# Search over biaxial strain in the (110) plane for a target band gap of C (diamond)

The target was a band gap of 5.281 eV for C (diamond), with a tolerance of 0.020 eV, and the setting to find was the biaxial strain in the (110) plane. All runs used G0W0@PBE in VASP 6.6.1. The geometries came from an earlier relaxation with PBE. The calculations could only be run at 0, +1, +2 and +3 %.

The first run, at 0 %, gave 5.524 eV. The result from the first run, made at an end setting, was too high. Because no setting existed past that end, the search could only continue in one direction, and +1 % gave 5.389 eV. A linear estimate from the previous two points gave about +1.8 %. I ran the nearest available setting, +2 %, which gave 5.267 eV. That was within the tolerance of the target, so the search stopped there.